The aim is to find the biaxial strain in the (001) plane at which CoNi2PtSi4 (Pm) attains a volume per atom of 12.44 Å³, to within 0.03 Å³. Calculations with r2SCAN in VASP provide the answer. We restrict the runs to -2, -1, 0, +1 and +2 %, and no intermediate settings are computed.

We begin at 0 % and obtain 12.59 Å³. The current result is too high, and stretching a crystal usually gives it more volume. The next run therefore uses −2 % and yields 12.31 Å³. The linear estimate from the last two runs points to about −1.1 %. We run the nearest available setting, −1 %, and obtain 12.45 Å³. This is within the tolerance of the target value, so the search ends.